**Lattice parameter a of ZrMn2 (P6_3/mmc) as a function of share of Zr replaced by Hf**

Calculations in UPET with PET-OMat-S are used here. They should find the share of Zr replaced by Hf at which ZrMn2 (P6_3/mmc) reaches a lattice parameter a of 4.9371 Å, within 0.0020 Å. Each run must use one of the listed settings. These are 0, 25, 75 and 100 %.

At 25 %, the first run gives 4.9245 Å. Too low, then. With one run, the direction is not yet clear. We try 0 % next and get 4.9380 Å. This is within the tolerance. The search ends.